One candidate at a time, the shear modulus of 13 crystals that contain gadolinium is calculated with SevenNet-l3i5 in SevenNet 0.13.0 until one comes to 19.87 GPa, within 1.00 GPa. Candidates and their mean nearest-neighbour distance, from prior calculations:

| candidate | structure | mean nearest-neighbour distance (Å) |
|---|---|---|
| GdPdRuSi2 | I-4m2 | 2.5743 |
| GdAgPb | P6_3/mmc | 3.0192 |
| GdGa2InO6 | Cm | 1.9719 |
| GdAs | rock salt | 2.9462 |
| GdFeCoGe2 | I-4m2 | 2.4963 |
| GdYTe2 | P-6m2 | 3.1285 |
| Gd2SeO | R-3m | 2.6176 |
| KGdRu2O6 | P4/mmm | 2.1232 |
| GdBi | rock salt | 3.2038 |
| Gd2PSe | R-3m | 2.8660 |
| GdSb | rock salt | 3.1351 |
| GdP | rock salt | 2.8638 |
| Gd2TiAlO6 | P4/mmm | 2.0428 |

Earlier results for crystals that contain gadolinium show that those with a larger mean nearest-neighbour distance mostly have a lower shear modulus. This guides the choice.

The search starts with GdGa2InO6, which gives 48.28 GPa. To bring the value down, Gd2SeO is taken next, with a larger mean nearest-neighbour distance of 2.6176 Å. It gives 44.76 GPa. The value is above the target, so GdBi comes next. Its mean nearest-neighbour distance, 3.2038 Å, is larger, and its result is 19.71 GPa. This crystal meets the criterion, so no further candidates are checked.